Sheets that contain titanium: finding a match for a target maximum atomic spin moment

Goal: find, among 8 sheets that contain titanium, a crystal with a maximum atomic spin moment of 3.07 μB, within 0.02 μB. We run PBE+D3(BJ) in the unnamed plane-wave code on one candidate at a time.

Here is the mean nearest-neighbour distance of each candidate, from earlier calculations:

| candidate | form | mean nearest-neighbour distance (Å) |
|---|---|---|
| Ti2Br3Cl3 | single layer | 2.4779 |
| MgTiP2S6 | 2 layers | 2.1580 |
| TiCl3 | 2 layers | 2.4126 |
| TiCrI6 | 2 layers | 2.7405 |
| TiVSnS6 | single layer | 2.4028 |
| TiVTe4 | 2 layers | 2.7104 |
| TiBr3 | single layer | 2.5732 |
| NaTiWO4 | single layer | 2.0712 |

In sheets that contain titanium, the trend from earlier results is that the maximum atomic spin moment is mostly larger where the mean nearest-neighbour distance is larger. We'll let that guide the choice.

First up is Ti2Br3Cl3: 0.77 μB.

This is too low. A crystal with a larger mean nearest-neighbour distance is next. This is TiVTe4, with a mean nearest-neighbour distance of 2.7104 Å. It gives 1.19 μB.

Too low. Next is TiCrI6, whose mean nearest-neighbour distance is larger at 2.7405 Å, and it gives 3.07 μB.

This one meets the target of 3.07 μB within the tolerance, which makes it the crystal we were after.